Selection of a crystal with a given minimum direct gap from a set of crystals of space group P1

Among 10 crystals of space group P1, the one with a minimum direct gap of 3.6 eV, within 0.1 eV, is sought. The minimum direct gap is calculated for one candidate at a time with r2SCAN in VASP 6.6.1. The following table gives the known mean atomic mass of each candidate.

| candidate | mean atomic mass (u) |
|---|---|
| Al2TeSe2 | 67.90 |
| Si3SnO8 | 27.58 |
| ZnCu2SnSeS3 | 60.79 |
| ScInSiGeO7 | 33.86 |
| SiGeSnO6 | 35.05 |
| Ta3NbO10 | 56.84 |
| Al5Ga3As8 | 58.97 |
| CdHg5S6 | 108.98 |
| ZnAg2HgAs2S6 | 68.66 |
| Si3GeO8 | 23.74 |

For crystals of space group P1, a higher mean atomic mass has been found in earlier results to go mostly with a smaller minimum direct gap, and the selection was guided accordingly.

Starting with ZnCu2SnSeS3, a value of 0.4 eV is obtained.

With the result below the target, Si3GeO8 is selected next for its lower mean atomic mass of 23.74 u. This yields 5.8 eV.

A linear estimate from the two most recent results points to a mean atomic mass of about 38.83 u. The nearest remaining candidate is SiGeSnO6, with 35.05 u, for which 3.8 eV is obtained.

As the value exceeds the target, a candidate with a higher mean atomic mass is chosen, namely Ta3NbO10 (56.84 u), which yields 3.6 eV.

This crystal is thus the one sought, and no further candidates were calculated. In total, four runs were made.